### A crystal with a given elastic constant C44 among crystals that contain oxygen

We look among 8 crystals that contain oxygen for an elastic constant C44 of 99.5 GPa within 3.0 GPa, calculating one candidate after another with SevenNet-0+D3(BJ) in SevenNet 0.13.0.

The table lists the formation energy of every candidate, as known from earlier calculations.

<table>
<tr><th>candidate</th><th>structure</th><th>formation energy (eV/atom)</th></tr>
<tr><td>HfCdO3</td><td>R3c</td><td>-2.6183</td></tr>
<tr><td>Cs2CdTe2O6</td><td>R-3m</td><td>-1.4191</td></tr>
<tr><td>ZrHfTiGeO8</td><td>I-4</td><td>-3.0056</td></tr>
<tr><td>AlInCu2O4</td><td>P-3m1</td><td>-1.5508</td></tr>
<tr><td>MgZnCd2O4</td><td>P3m1</td><td>-1.5311</td></tr>
<tr><td>YAlO3</td><td>P3m1</td><td>-3.0999</td></tr>
<tr><td>YGa2InO6</td><td>P-3m1</td><td>-2.3139</td></tr>
<tr><td>ScAlO3</td><td>R3c</td><td>-3.3736</td></tr>
</table>

The choice is guided by earlier results for crystals that contain oxygen: a higher formation energy mostly means a lower elastic constant C44. First: HfCdO3, giving 73.6 GPa. The result is too low. ScAlO3, with the lower formation energy of -3.3736 eV/atom, follows and gives 101.3 GPa. This matches 99.5 GPa within the tolerance, so this crystal is the one looked for.